The aim is to find the biaxial strain in the (0001) plane that brings the volume per atom of Zn2Cd2Te3Se (R3m) to 30.28 Å³, within 0.07 Å³. We answer this with PBE in Quantum ESPRESSO 7.5. The available settings are limited to -3.6, -2.4, -1.2 and 0 %.

The first run, at −1.2 %, gives 30.74 Å³. The current value is too high. Since stretching a crystal usually gives it more volume, the next run uses −3.6 % and gives 29.76 Å³. A straight line through the last two runs reaches the target at about −2.3 %. The nearest available setting is −2.4 %, which gives 30.25 Å³. The result meets the target of 30.28 Å³ within the tolerance, so the search stops after three runs.